We look for the biaxial strain in the (001) plane that brings the minimum direct gap of PtS (P4_2/mmc) to 0.26 eV, to within 0.01 eV, with PBE calculations run in VASP. The available settings are -3, -2, -1 and 0 %, and no others.

We start at 0 % and obtain 0.36 eV. The first run used an end setting of the range and its result was too high, so only settings on one side remain. The next is -1 %, which gives 0.34 eV. The step was in the right direction but fell short. Continuing to -2 % gives 0.31 eV. From a straight line through the last two points, the target lies at about -3.7 %. At -3 %, the nearest available setting, the run gives 0.27 eV. The result is close enough to 0.26 eV, and the search ends here.